## Searching crystals of space group Pmc2_1 that contain selenium for a given density

This entry searches 8 crystals of space group Pmc2_1 that contain selenium for one with a density of 6.23 g/cm³, within 0.07 g/cm³. Each candidate is calculated in turn with MACE-MPA-0 in MACE. The mean atomic mass of each candidate is already known and listed below.

```
candidate  mean atomic mass (u)
BiSbSe3                     114
Ti2SeS                       52
Zn2SeS                       60
MgZnSe2                      62
TaInSeS                     102
Zn2TeSe                      84
Cd2SeS                       84
ZnCdSeS                      72
```

In earlier results for crystals of space group Pmc2_1 that contain selenium, the ones with a higher mean atomic mass mostly had a higher density as well. This serves as a guide for the search. Starting with Cd2SeS, the calculation gives 4.94 g/cm³. Since the result is below the target, a crystal with a higher mean atomic mass comes next. BiSbSe3, at 114 u, gives 6.21 g/cm³. That is close enough to 6.23 g/cm³, which makes this the crystal the search was after.